One candidate at a time, PBEsol calculations in VASP give the formation energy of 8 crystals of space group Pm-3n that contain tungsten, until one reaches 0.034 eV/atom within 0.004 eV/atom.

The following table lists the mean nearest-neighbour distance for each candidate, taken from earlier calculations.

```
candidate  mean nearest-neighbour distance (Å)
TaW3                                    2.6190
W3Mo                                    2.5878
GaW3                                    2.5489
RuW3                                    2.5549
AlW3                                    2.5520
ReW3                                    2.5722
TcW3                                    2.5650
PtW3                                    2.5684
```

Earlier results for crystals of space group Pm-3n that contain tungsten show that those with a larger mean nearest-neighbour distance mostly have a higher formation energy. The search uses this to choose the next candidate.

1. The first candidate is PtW3, with a formation energy of −0.003 eV/atom.
2. With the value too low, W3Mo follows, with a larger mean nearest-neighbour distance of 2.5878 Å. It yields 0.107 eV/atom.
3. A straight line through the last two results puts the target at a mean nearest-neighbour distance of about 2.5749 Å. Of the remaining candidates, ReW3 comes nearest, at 2.5722 Å, and gives 0.034 eV/atom.

The result is close enough to the target, and the search stops at this crystal.